Biaxial strain in the (0001) plane as a means to set the volume per atom of Ni2Ge (P6_3/mmc)

The aim here is to find the biaxial strain in the (0001) plane that gives Ni2Ge (P6_3/mmc) a volume per atom of 11.801 Å³, within 0.030 Å³. All runs use PET-MAD-S 1.6, in UPET 0.3.1. Values can be obtained at -2, -1, 0, +1 and +2 %, but not in between.

The first setting is 0 %. It gives 11.479 Å³. The result so far is too low. Since stretching a crystal usually gives it more volume, the next setting is +2 %. It gives 11.806 Å³. The result is close enough to the target. The search took two runs. Between the runs, an interpolation gives +1.97 % as the setting for exactly 11.801 Å³.